# Finding the biaxial strain in the (0001) plane that gives GeSn2C (R3m) the wanted density

The question is at which biaxial strain in the (0001) plane the density of GeSn2C (R3m) reaches 6.072 g/cm³, within 0.010 g/cm³. I answered it with LDA calculations in VASP. The calculations can only be done at 0, +0.75, +1.5 and +2.25 %. Any answer has to come from that set.

I started at 0 % and got 6.276 g/cm³. The current value is too high, and stretching a crystal usually lowers its density. That makes +0.75 % the sensible next step. It gave 6.209 g/cm³. Drawing a straight line through the last two results puts the target at roughly +2.28 %. The closest available setting, +2.25 %, gives 6.075 g/cm³. This one is inside the tolerance, which ends the search.

For reference, this table lists every run from above in the order they were done.

```json
[
  {"strain (%)": 0, "density (g/cm³)": 6.276},
  {"strain (%)": 0.75, "density (g/cm³)": 6.209},
  {"strain (%)": 2.25, "density (g/cm³)": 6.075}
]
```